The task is to find, among 14 crystals that contain strontium, one whose bulk modulus equals 168 GPa within 5 GPa. Calculations with MACE-MPA-0 in MACE are done one candidate at a time.

We begin with known results. Earlier calculations provide the formation energy of each candidate, as listed below.

| candidate | formation energy (eV/atom) |
|---|---|
| Sr3TaNb2O9 (P-3m1) | -2.956 |
| Sr3Al2O6 (I4/mmm) | -3.039 |
| SrNb3C6 (R3m) | 0.086 |
| Sr3HfTi2O9 (P-3m1) | -3.366 |
| BaSrZrSnO6 (P4/nmm) | -2.848 |
| Sr2ZrHfP4 (Imma) | -1.070 |
| Sr2Li2Mg2O5 (P-3m1) | -2.456 |
| SrZnAl2As (P3m1) | -0.301 |
| Sr2MgReS6 (Fm-3m) | -0.971 |
| BaNa3Sr2P3 (Amm2) | -0.803 |
| SrTi2SnO6 (Amm2) | -2.899 |
| Sr2ZrNbO6 (P4/mmm) | -3.114 |
| Sr3Ti2NbO9 (P4/mmm) | -3.185 |
| SrCaSb4O12 (P-31m) | -2.098 |

Earlier results for crystals that contain strontium show a pattern. Those with a higher formation energy mostly have a lower bulk modulus. This guides the choice of candidates.

The first candidate is SrZnAl2As. Its bulk modulus comes out as 40 GPa.

The value is too low. A lower formation energy is called for, so Sr3HfTi2O9 comes next (-3.366 eV/atom). The result is 167 GPa.

This is the crystal we were looking for.